# Biaxial strain in the (0001) plane as a control parameter for the band gap of AlP (wurtzite)

Calculations at the HSE06@PBE level with GPAW were used to find the biaxial strain in the (0001) plane for which the band gap of AlP (wurtzite) equals 2.692 eV to within 0.005 eV. All calculations were performed on geometries previously relaxed with PBEsol. The available settings are restricted to -1, 0, +1 and +2 %.

The search was started at 0 %, where 2.677 eV was found. The first result is below the target, so a second point at +1 % was calculated to find the direction of change. A value of 2.645 eV was obtained. As the last step had been taken in the wrong direction, the setting was changed to -1 % on the opposite side, where 2.702 eV was obtained. Although the target of 2.692 eV is bracketed by the results for the neighbouring settings -1 % and 0 %, both deviate from it by more than the tolerance. The best agreement is found for -1 %, with 2.702 eV. By linear interpolation, the target would be reached at roughly -0.6 %.